Pressure and the volume per atom of LiNbO3 (R-3c)

Calculations with LDA in SIESTA 5.4.2 were used to find at which pressure the volume per atom of LiNbO3 (R-3c) came to 9.9 Å³, within 0.1 Å³. Only 0, 5, 10 and 20 GPa were available as settings for the runs.

The first calculation was done at 0 GPa and gave 10.4 Å³. At this point the result was too high. It is known that pressure lowers the volume per atom, so the search moved to 10 GPa. This gave 9.8 Å³. The result matched the target of 9.9 Å³ within the tolerance, and no further runs were made. By interpolation between the runs, the value would be exactly 9.9 Å³ at about 8.33 GPa.